Finding the pressure at which Cs2Ge2Br3Cl3 (P-4m2) reaches a chosen minimum direct gap

The task is to find the pressure at which Cs2Ge2Br3Cl3 (P-4m2) has a minimum direct gap of 0.708 eV, to within 0.020 eV, using calculations with PBE in Quantum ESPRESSO. The set of possible settings is fixed: runs can be made at 0, 0.5, 1, 1.5 and 2 GPa, but not at any other value.

A first run at 0 GPa gives a value of 0.889 eV.

Since the first run already sat at an end of the range and came out too high, the search can only move the other way. 1 GPa gives 0.717 eV. The result is within the accepted tolerance, so we can stop.